Which of these 14 crystals of space group I4/mmm that contain copper has a mean nearest-neighbour distance of 2.52 Å? We accept anything within 0.02 Å and check candidates one by one with PBE calculations in SIESTA 5.4.2. Here is the mean atomic mass of each candidate, known before the search starts.

```
candidate,mean atomic mass (u)
ScCu2,57.35
Cu3AuCl4,66.18
Mg4CuS5,32.11
CuAuSn,126.41
Cu2PtRh,106.27
Sr2CuI2Cl4,70.49
Al2CoCu,44.11
CaCu2Si2,44.67
Ba2CuI2Cl4,81.53
SrLa2Cu2O6,53.50
Mg3Cu2O5,28.00
Co2Cu2Ru,69.21
ZnCu2,64.16
CuRuW2,133.07
```

We can use a trend from earlier results: among crystals of space group I4/mmm that contain copper, the mean atomic mass and the mean nearest-neighbour distance mostly rise together. So when the mean nearest-neighbour distance should be larger, we pick a candidate whose mean atomic mass is higher.

Our first choice is Cu3AuCl4, and we get 2.56 Å.

Too high. ZnCu2, whose mean atomic mass is 64.16 u, is lower in mean atomic mass and gives 2.53 Å.

That settles it: this is the crystal we were looking for, found after two runs.